Target: a volume per atom of 10.60 Å³ for Si3Ge3N8 (P-6), within 0.05 Å³. I vary the pressure and calculate with PBE, using VASP 6.6.1. Runs are possible at 0, 5, 10, 15 and 20 GPa only.

Starting point 0 GPa. Result: 11.60 Å³. I need to correct a value that is too high. Given that pressure lowers the volume per atom, the setting to try is 5 GPa. It yields 11.32 Å³. The last two points, joined by a straight line, put the target near 17.9 GPa. Closest available: 20 GPa. It gives 10.61 Å³. This result is within the tolerance, so no further runs are needed.